Which biaxial strain in the (001) plane brings the density of TiWO4 (I-4m2) to a set value?

For TiWO4 (I-4m2), find the biaxial strain in the (001) plane that gives a density of 7.54 g/cm³, to within 0.04 g/cm³. You compute each setting with LDA in GPAW 26.7.0. Only the settings -1.5, 0, +1.5 and +3 % are available for runs.

The search begins at 0 %, which gives 7.81 g/cm³. So far the result is too high. We know that stretching a crystal usually lowers its density. This tells us which side to search, and the next run uses +1.5 %, which gives 7.62 g/cm³. The value moved toward the target but did not reach it. You continue to +3 % and get 7.43 g/cm³. The target of 7.54 g/cm³ lies between the results for +1.5 % and +3 %, which are neighbours among the available settings. Neither result falls within the tolerance, so the search ends without a match. The closest is +1.5 % with 7.62 g/cm³, and linear interpolation puts the target at about +2.1 %.